**Biaxial strain in the (001) plane as a control on the volume per atom of CaF2 (fluorite)**

The task: find the biaxial strain in the (001) plane at which CaF2 (fluorite) has a volume per atom of 13.312 Å³, within 0.030 Å³. We calculate with PET-MAD-S 1.6 in UPET. Runs are available at -3, -2, -1 and 0 % and at no other setting, so the answer must be one of these.

We begin at −3 %, which gives 12.941 Å³.

The value so far is too low. Since stretching a crystal usually gives it more volume, we move to −1 %, which gives 13.315 Å³. We are now within the tolerance, so no further run is needed. The search takes two runs in total.